We look for the share of Si replaced by Ge at which SiO2 (P6_3/mmc) has a lattice parameter c of 8.60 Å, within 0.03 Å. The runs use SevenNet-l3i5 in SevenNet. We can only run the calculations at 0, 25, 50, 75 and 100 %.

At 50 %, the first run gives 8.91 Å.

That is too high. We need a second point to see the trend and choose 25 %. The result is 8.78 Å.

Still short of the target. We go on to 0 %, which gives 8.61 Å.

This lies within the tolerance of the target. The search took three runs.